This memo tracks a search through 12 crystals of space group C2/m for a mean nearest-neighbour distance of 2.042 Å, within 0.030 Å. Each candidate is run separately with optB88-vdW in CP2K. The mean atomic mass of each candidate is already known and is listed below.

```
candidate   mean atomic mass (u)
Nb2PdS6                     53.8
ZrSn3S8                     58.7
TiAl6W                      49.2
HfSeS                       96.5
Hf3Ti2MoN6                  67.6
TiSn2Se6                    84.3
Hf3Se2S4                    91.3
Si3GeO8                     23.7
ReMoS4                      68.4
Ti3CN2                      30.6
LiCuO2                      25.6
ZnGeO2                      42.5
```

Earlier work on crystals of space group C2/m gives a useful rule of thumb: higher mean atomic mass, mostly larger mean nearest-neighbour distance. That is what steers the next pick.

1. Starting with ReMoS4, we get a mean nearest-neighbour distance of 2.407 Å.
2. Since the value is too high, we try ZnGeO2, which has a lower mean atomic mass of 42.5 u. Result: 2.048 Å.

The search is done, since this crystal is the match. Total: two runs.